At what share of S replaced by Se does the mean nearest-neighbour distance of HgS (Pnma) come to 2.4960 Å, within 0.0070 Å? To find out, we ran rev-vdW-DF2 calculations in VASP 6.6.1 at several settings. Runs are only possible at the following settings: 0, 25, 50, 75 and 100 %.

The first run, at 100 %, gives 2.5475 Å. Since the extreme setting we began with gave a value that was too high, the search could only proceed in one direction. Running 50 % next gave 2.4453 Å.

Fitting a straight line through the two most recent results gives about 75 %, and the nearest setting, 75 %, yields 2.4951 Å. With that, the result sits within the tolerance of the target, and the search closes after three runs.